# How the share of Cu replaced by Ag controls the Young's modulus of CuPSe (Pnma)

The target is a Young's modulus of 50.5 GPa for CuPSe (Pnma), with a tolerance of 2.0 GPa. The setting to be varied is the share of Cu replaced by Ag. All runs use PET-OMat-S in UPET. Only the settings 0, 25, 50, 75 and 100 % can be computed. Values between them are not available.

We begin at 75 %. The result is 44.0 GPa. So far the value is too low. To learn which way to go, we calculate at 50 % as well. This gives 51.1 GPa. That value falls within the tolerance, and the search stops here. If we interpolate between the runs, exactly 50.5 GPa corresponds to about 52.1 %.